This memo sets out a search among 12 crystals that contain hydrogen for a density of 4.35 g/cm³ within 0.20 g/cm³, calculating one candidate at a time with PBEsol in ABINIT. The mean atomic mass of each candidate is already known and is listed below.

```json
[
  {"candidate": "TiH2 (I4/mmm)", "mean atomic mass (u)": 16.6},
  {"candidate": "Mg3H3N (Pm-3m)", "mean atomic mass (u)": 12.8},
  {"candidate": "HfH2 (I4/mmm)", "mean atomic mass (u)": 60.2},
  {"candidate": "Cs2MgH2F2 (I4/mmm)", "mean atomic mass (u)": 47.2},
  {"candidate": "KH (rock salt)", "mean atomic mass (u)": 20.1},
  {"candidate": "Li2HIO (Pnma)", "mean atomic mass (u)": 31.6},
  {"candidate": "ZrH2 (I4/mmm)", "mean atomic mass (u)": 31.1},
  {"candidate": "CaH2 (fluorite)", "mean atomic mass (u)": 14.0},
  {"candidate": "Mg3SbH3 (Pm-3m)", "mean atomic mass (u)": 28.2},
  {"candidate": "AlGaH6 (Imma)", "mean atomic mass (u)": 12.8},
  {"candidate": "ScZrH4 (R-3m)", "mean atomic mass (u)": 23.4},
  {"candidate": "BaGaSnH (P3m1)", "mean atomic mass (u)": 81.7}
]
```

Among crystals that contain hydrogen, a higher mean atomic mass has generally gone with a higher density in earlier results, and the search is steered accordingly.

TiH2 was calculated first and gives 3.97 g/cm³. This is below the target, so a crystal with a higher mean atomic mass was chosen next: KH, whose mean atomic mass is 20.1 u. It gives 1.51 g/cm³. Contrary to the rule of thumb, KH took the value further from the target, which shows that more than the mean atomic mass is involved. Next comes Cs2MgH2F2, chosen for its higher mean atomic mass of 47.2 u because the last result was too low, and it yields 4.22 g/cm³. This crystal fits the target, and the search stops here.